Target minimum direct gap of CaMg2As2 (P-3m1) and the pressure that yields it

Calculations with PBEsol in VASP determine at which pressure the minimum direct gap of CaMg2As2 (P-3m1) comes to 1.81 eV within 0.01 eV. The available settings are limited to 0, 1, 2, 3 and 4 GPa.

We start at 4 GPa and obtain 1.88 eV. Since the first run starts from the edge of the range and gives too high a value, the search can only move one way. The run with 2 GPa follows and gives 1.74 eV. A linear estimate from the last two runs places the target near 3.0 GPa. We run the closest available setting, 3 GPa, and obtain 1.81 eV. This lies within the tolerance of the target, and the search ends here.